Here I looked for the pressure that gives Si5Ge4Sn (R3m) a density of 4.32 g/cm³, allowing a deviation of 0.01 g/cm³. All runs used LDA in SIESTA 5.4.2. Keep in mind that we can only run the calculations at 0, 1, 2 and 4 GPa, so the answer has to be one of those settings.

At 1 GPa, the starting point, the result is 4.17 g/cm³. The current result is too low, and pressure raises the density. Putting those two together, the next setting to try was 2 GPa. It gave 4.23 g/cm³. The last two points, joined by a straight line, hit the target at about 3.5 GPa. The nearest setting to that is 4 GPa, which comes out at 4.32 g/cm³. That meets the target: at 4 GPa the value is 4.32 g/cm³, close enough to 4.32 g/cm³. It took three runs in all.